# Searching crystals of space group R32 that contain oxygen for a target minimum direct gap

Here we go through 14 crystals of space group R32 that contain oxygen, calculating the minimum direct gap of one at a time with HSE06 in VASP, until one reaches 4.95 eV within 0.20 eV. The structures used here come from an earlier relaxation with PBE.

The mean atomic mass is already known for every candidate and is listed below.

```
candidate   mean atomic mass (u)
CaZrAl2O6                  28.13
BaSc2HfO6                  50.17
LaIn3B4O12                 35.93
LaYAl2O6                   37.78
SrSc2SnO6                  39.22
CO2                        14.67
LaLu2SbO6                  70.66
TiO2                       26.62
GeO2                       34.88
BaZrAl2O6                  37.85
ScGa3B4O12                 24.47
SrZrAl2O6                  32.88
LaScAl2O6                  33.38
YGa3B4O12                  26.67
```

In earlier results for crystals of space group R32 that contain oxygen, a higher mean atomic mass usually came with a smaller minimum direct gap. The search makes use of this. For CaZrAl2O6, the first candidate, the minimum direct gap is 5.20 eV. Too high, so we pick a higher mean atomic mass. For SrZrAl2O6, with 32.88 u, we get 5.02 eV. The search ends here, since this crystal is the one sought.